We require a crystal, from 13 crystals of space group I-42m, whose formation energy is -0.561 eV/atom (tolerance 0.100 eV/atom). Each candidate is calculated in turn with VASP 6.6.1 at the PBE+U level. Earlier calculations give the following values of volume per atom for the candidates.

```
candidate,volume per atom (Å³)
ScMn2F8,11.99
Gd2Mg9Zn8Os4,20.06
GdAl2Rh4Ge4,17.85
SrMn2B2O6,13.99
GdIn2Ru4Sn4,21.77
ScNi2F8,11.26
Zn3Fe4O6F6,14.57
Gd2In17Ru4,24.40
GdRe4Si6,17.44
GdRu4Sn6,21.55
GdRh4Ge4Sn2,19.19
Mg2VF8,10.69
EuIn2Ir4Si4,18.50
```

Among crystals of space group I-42m, a larger volume per atom has generally gone with a higher formation energy in earlier results, and the search is steered accordingly.

The first calculation, for ScNi2F8, yields -2.793 eV/atom. This is below the target, so a crystal with a larger volume per atom was chosen next: EuIn2Ir4Si4, whose volume per atom is 18.50 Å³. It gives -0.647 eV/atom. That identifies the crystal sought. The search is complete after two runs.